The aim was to find the thickness of a film with (001) faces at which the electron affinity of ZrTiO4 (P2/c) reached 3.691 eV, within 0.030 eV. Calculations with PBEsol in the unnamed plane-wave code were used to answer this. Calculations could be carried out only at 5.1, 7.6, 10.2 and 12.7 Å.

Starting at 10.2 Å, the calculated value was 3.822 eV.

The value was above the target. Since one run gave no direction, a second run followed at 7.6 Å, giving 3.699 eV. The result lay close enough to the target of 3.691 eV, so the search stopped here.